Calculations with PBE in VASP 6.6.1 serve to locate the strain along [001] under uniaxial stress at which CuAuSn2 (C2/m) reaches a density of 9.71 g/cm³, within 0.01 g/cm³. Runs are possible at -3, -2, -1 and 0 % only, so the answer has to be one of these settings.

Starting at 0 %, the calculation gives 9.57 g/cm³. It is known that stretching a crystal usually lowers its density. With the current value too low, this points to -1 %, and the result there is 9.62 g/cm³. According to a straight line through the two latest runs, the target should be met near -2.8 %. The nearest setting, -3 %, gives 9.71 g/cm³. With this value inside the tolerance, the search stops after three runs.

The table that follows gives every run in the sequence in which it was carried out.

```json
[
  {"strain (%)": 0, "density (g/cm³)": 9.57},
  {"strain (%)": -1, "density (g/cm³)": 9.62},
  {"strain (%)": -3, "density (g/cm³)": 9.71}
]
```